The question is at which pressure the volume per atom of KNa2CuO2 (I4mm) reaches 13.58 Å³, within 0.20 Å³. I approached it with r2SCAN calculations in GPAW 26.7.0. It should be said that the calculations are restricted to 0, 4, 8 and 12 GPa.

At 4 GPa, the calculation gives 15.13 Å³.

Because pressure lowers the volume per atom, and the current value is too high, the appropriate next step is 8 GPa. The run there gives 14.31 Å³.

A straight line through the last two runs reaches the target at about 11.6 GPa. The nearest available setting is 12 GPa, which gave 13.68 Å³.

With the result inside the tolerance, the search stops at this point.

For reference, the table below lists all runs described above, in the order in which they were made.

```
pressure (GPa)  volume per atom (Å³)
4                              15.13
8                              14.31
12                             13.68
```